**Finding a target minimum direct gap among crystals that contain germanium**

The task is to find, among 11 crystals that contain germanium, a crystal with a minimum direct gap of 2.2 eV, within 0.1 eV. We calculate the minimum direct gap for one candidate after another, with PBE+rVV10L in VASP.

From earlier calculations, the mean nearest-neighbour distance of each candidate is already known. The values are listed below.

```
candidate     structure  mean nearest-neighbour distance (Å)
Si2GeSnO8          Cmm2                               1.8276
Si5GeN8           F-43m                               1.8434
SiGe        zinc blende                               2.4247
HfSiGe4N8           R3m                               1.9513
Si3Ge4Sn          P-43m                               2.4701
Ge2N2O           Cmc2_1                               1.8032
Si3GeO8            C2/m                               1.7872
Ge4SnSeS4           R3m                               2.6547
ZrHfSiGeO8        I-4m2                               1.7698
SiGeO4            F-43m                               1.6372
ZnGeO3              R-3                               1.9306
```

To choose among the candidates, we use a trend seen in earlier results for crystals that contain germanium: those with a larger mean nearest-neighbour distance mostly show a smaller minimum direct gap. Our starting candidate is SiGe. Its minimum direct gap turns out to be 1.4 eV. The result is below the target. We therefore choose a candidate with a smaller mean nearest-neighbour distance, namely HfSiGe4N8 at 1.9513 Å, and obtain 1.5 eV. Since the value is too low, the next candidate should have a smaller mean nearest-neighbour distance. We take Si3GeO8, with 1.7872 Å, which gives 3.6 eV. A linear estimate gives a mean nearest-neighbour distance of about 1.8966 Å. Among the remaining candidates, ZnGeO3 comes closest at 1.9306 Å. It gives 2.2 eV. With this, the target of 2.2 eV is met, and the search among the crystals ends.